Finding the pressure that gives TaB2 (P6/mmm) the wanted volume per atom

The goal is a volume per atom of 8.80 Å³ for TaB2 (P6/mmm), with a tolerance of 0.01 Å³, and the setting we vary is the pressure. Each run is a PBEsol calculation in CP2K 2026.2. Runs exist for 0, 2, 4 and 8 GPa. Those are the only settings we can pick from.

We start at 0 GPa and get 9.01 Å³. The value so far is too high. We know that pressure lowers the volume per atom, so the next setting should lie on the side that corrects this. That points to 2 GPa, which gives 8.96 Å³. A linear estimate from the last two points puts the target near 8.4 GPa. So we go to 8 GPa, the closest available setting, and get 8.80 Å³. That is within the tolerance, so the search ends here, after three runs.